This report covers a search for the pressure that gives AlAgSe2 (I-42d) a mean nearest-neighbour distance of 2.417 Å within 0.001 Å, based on PBEsol+D3(BJ) calculations in GPAW. The search is confined to 0, 0.5, 1, 1.5 and 2 GPa, since runs are possible at these settings only.

The initial calculation is made at 0 GPa and returns 2.433 Å. The result so far is too high, and pressure usually brings the atoms closer together. On that basis the search continues with 0.5 GPa, which returns 2.428 Å.

A straight line through the two latest points meets the target near 1.60 GPa, so 1.5 GPa is chosen. Result: 2.417 Å. This agrees with the target within tolerance, which ends the search.